We search 14 crystals that contain zirconium for one with a transverse speed of sound of 2.19 km/s, within 0.08 km/s, and calculate each candidate in turn with PET-OMat-S in UPET 0.3.1. We start from the volume per atom of each candidate, which earlier calculations provide. These values appear in the table below.

```
candidate,volume per atom (Å³)
Zr2TiMoN4 (P3m1),11.21
ZrZn (CsCl type),18.63
ZrCoP (half-Heusler),15.36
ZrPdGe2 (Pmc2_1),18.08
ZrPd5 (F-43m),16.61
ZrHfNi6 (P-6m2),12.95
ZrHfTaN3 (P2_1/m),11.50
Zr2HfTaNb2N6 (P3m1),11.45
ZrHfTiMoO8 (P2),13.49
ScZr3N (Cmcm),19.31
ZrO2 (P2_1/c),12.04
Zr2NbCN2 (P3m1),11.98
ZrSiGe2 (Amm2),21.02
ZrNi6Si3Ge3 (P-6m2),13.00
```

Earlier results for crystals that contain zirconium suggest a rule of thumb. If the volume per atom is larger, the transverse speed of sound is mostly lower, and this steers the search. The first candidate is ZrHfTiMoO8, and its transverse speed of sound comes out as 2.75 km/s. This is too high, so we move to a crystal with a larger volume per atom: ZrPd5, with 16.61 Å³. It gives 2.39 km/s. A straight line through the last two results puts the target at a volume per atom of about 18.34 Å³. Of the crystals left, ZrPdGe2 comes nearest, with 18.08 Å³. It gives 2.21 km/s. That makes this crystal the one we want, and we stop here.